### Finding the pressure for a target lattice parameter b in TaPt2Te6 (C2/m)

We look for the pressure at which TaPt2Te6 (C2/m) has a lattice parameter b of 3.8590 Å. A deviation of up to 0.0030 Å is accepted. The calculations use LDA in SIESTA. The only settings that can be computed are 0, 1.5, 3 and 4.5 GPa.

We begin with a run at 3 GPa. This gives 3.8766 Å.

The current value is too high. From physics, pressure usually shortens the lattice parameters. The search therefore moves to 4.5 GPa. This run gives 3.8606 Å.

The result lies within the tolerance. The search took two runs in total.